The band gap was to come to 0.31 eV, within 0.05 eV, for one of 16 crystals with the half-Heusler structure. The candidates were calculated singly with LDA in ABINIT.

The candidates, with their volume per atom from earlier calculations, were as follows.

```
candidate,volume per atom (Å³)
MgAgBi,23.554
YNiSb,19.973
MgPdBi,21.558
NbFeSb,16.661
NbInPt,19.416
LiZnAs,16.212
ZrCoSb,17.780
ZrCoP,14.620
InNiSn,18.670
MgNiBi,19.036
TaRuP,15.867
LiCdAs,19.395
LiAlC,9.407
ZrCoBi,18.835
InIrAs,19.011
LiMgN,9.806
```

For crystals with the half-Heusler structure, a larger volume per atom had mostly gone with a smaller band gap in earlier results, and this was used to decide which candidate to try. ZrCoBi came first and gave a band gap of 1.02 eV. Being too high, the result pointed to a larger volume per atom. MgAgBi (23.554 Å³) was calculated next and gave 0.00 eV. From the last two results, a linear estimate placed the target near a volume per atom of 22.120 Å³. The candidate closest to this, MgPdBi with 21.558 Å³, gave 0.00 eV. Since the value fell short of the target, YNiSb, with its smaller volume per atom of 19.973 Å³, was taken next, giving 0.31 eV. This crystal met the target within the tolerance, so the search ended here.